The task is to find, among 12 crystals of three elements, one whose formation energy is -1.765 eV/atom, within 0.080 eV/atom. Candidates are calculated one after another with PBE in CP2K. For each candidate, the mean atomic mass is known in advance:

\begin{tabular}{lr}
\hline
candidate & mean atomic mass (u) \\
\hline
Ca2CuO3 (Immm) & 31.95 \\
CuAg3O2 (R-3m) & 69.86 \\
Al5Cu4Ir3 (Cmm2) & 80.48 \\
Lu2Zr3Al3 (Amm2) & 88.07 \\
WPbO4 (I4\_1/amd) & 75.84 \\
Al5In3Au4 (P-42m) & 105.60 \\
Zr2NiPd (P4/mmm) & 86.89 \\
TiSn3O8 (Immm) & 44.33 \\
Al2InBi3 (P3m1) & 132.62 \\
BaSrO2 (P4/mmm) & 64.24 \\
Hf2TiN2 (P2/m) & 86.57 \\
InAu3O2 (Pmma) & 122.95 \\
\hline
\end{tabular}

Earlier results for crystals of three elements point to a trend. A higher mean atomic mass mostly comes with a higher formation energy, so we pick candidates accordingly.

The first candidate is InAu3O2, with a formation energy of -0.076 eV/atom. The value is above the target. A lower mean atomic mass is therefore sought, and CuAg3O2 (69.86 u) is calculated next, giving -0.172 eV/atom. The last value is too high. A lower mean atomic mass points to Ca2CuO3, at 31.95 u, which gives -2.172 eV/atom. Following a straight line through the last two points, we look for a mean atomic mass near 39.66 u. That leads to TiSn3O8 (44.33 u), with a result of -1.797 eV/atom. This crystal meets the target, and the search ends after four runs.